The target here is a band gap of 0.435 eV for HfSeS (P3m1), accepted within 0.040 eV. Runs at different values of the biaxial strain in the (0001) plane are calculated with rev-vdW-DF2 in CP2K 2026.2 until one meets it. The set of settings for which runs can be carried out is fixed to -3, -1.5, 0, +1.5 and +3 %.

At 0 %, the first calculation gives 0.666 eV. The value so far is too high, but one run gives no direction. A second run at -3 % gives 0.194 eV. From the last two runs, a linear estimate puts the target at about -1.5 %. The run is made at -1.5 %, the nearest available setting, and gives 0.440 eV. The search is complete after three runs, because this value is within the tolerance.

The runs discussed so far appear below, listed in the order in which they were made.

\begin{tabular}{lr}
\hline
strain (\%) & band gap (eV) \\
\hline
0 & 0.666 \\
-3 & 0.194 \\
-1.5 & 0.440 \\
\hline
\end{tabular}